### Which pressure gives Si2Ge2SnC (P3m1) the wanted volume per atom

The aim is the pressure at which the volume per atom of Si2Ge2SnC (P3m1) comes to 16.82 Å³, within 0.10 Å³. The runs use PBEsol in Quantum ESPRESSO 7.5. Calculations are available only at 0, 5, 10 and 15 GPa.

Run one, at 0 GPa: 19.40 Å³. So far the result is too high. Because pressure lowers the volume per atom, the search moves to 10 GPa. The result there is 17.44 Å³. A straight line through the last two runs reaches the target at about 13.2 GPa. The nearest available setting, 15 GPa, gives 16.78 Å³. This meets the target: at 15 GPa, the value is 16.78 Å³, after three runs.